**Which share of As replaced by P gives the wanted Debye temperature for ZnAlAsS (R3m)**

To find the share of As replaced by P that gives ZnAlAsS (R3m) a Debye temperature of 410.0 K (within 4.0 K), I ran UPET with PET-OMat-S at several settings. We can only run it at 0, 33.3, 66.7 and 100 %.

I started at 100 %. That gave 437.9 K. The value from the first run was too high, and that run already used an extreme setting. So the search can only go one way. 33.3 % comes next and gives 385.9 K. From the last two runs, a linear estimate gives roughly 64 %. So I ran 66.7 %, the nearest setting. That gave 410.2 K. This lies within the tolerance of the target. The search took three runs.